**Search over biaxial strain in the (0001) plane for a chosen band gap of Mo2SeS3 (P-3m1)**

This section searches for the biaxial strain in the (0001) plane at which Mo2SeS3 (P-3m1) has a band gap of 0.50 eV, within 0.01 eV. The runs use PBE+D3(BJ) in GPAW 26.7.0. At present, the runs are limited to 0, +1, +2 and +3 %.

The search opens with a run at 0 %, which gives 0.54 eV.

With the first run at an extreme setting and a result above the target, there is no room to go further out. The search continues with +1 % and obtains 0.52 eV.

Following a straight line through the last two points, the target should be reached near +2.0 %. At +2 %, the closest available setting, the result is 0.50 eV.

Since this lies within the tolerance of the target, no further runs are needed.